Using PET-MAD-S 1.6 in UPET, the elastic constant C13 is calculated for one candidate after another, in order to find which of 13 crystals that contain gold reaches 80 GPa within 2 GPa. The table below lists the formation energy of each candidate, as obtained in earlier calculations.

| candidate | structure | formation energy (eV/atom) |
|---|---|---|
| Li7Au2N3 | R-3m | -0.398 |
| Au4BrN | I-4m2 | 0.545 |
| Cs2AuF4 | I4/mmm | -2.153 |
| CdAg2Au | P-3m1 | -0.043 |
| AuSbTe2 | R3m | -0.063 |
| InAu3Bi4 | P-3m1 | -0.002 |
| CuAuSn2 | P-3m1 | -0.070 |
| AlAuSn2 | P-3m1 | -0.040 |
| Rb2KAu3Sb2 | R-3m | -0.526 |
| La2Au2GeSn | P3m1 | -0.927 |
| Ag3Au2 | R-3m | -0.040 |
| AuPdSnBi | P3m1 | -0.219 |
| SrZnAu5 | I-4m2 | -0.448 |

The choice is guided by earlier results for crystals that contain gold: where the formation energy is higher, the elastic constant C13 is mostly higher as well.

The first crystal calculated is Li7Au2N3, with a result of 17 GPa. The result lies below the target. The next choice is therefore Au4BrN, whose formation energy of 0.545 eV/atom is higher. Its result is 80 GPa. The result matches the target of 80 GPa within the tolerance, so this crystal is the one looked for, found after two runs.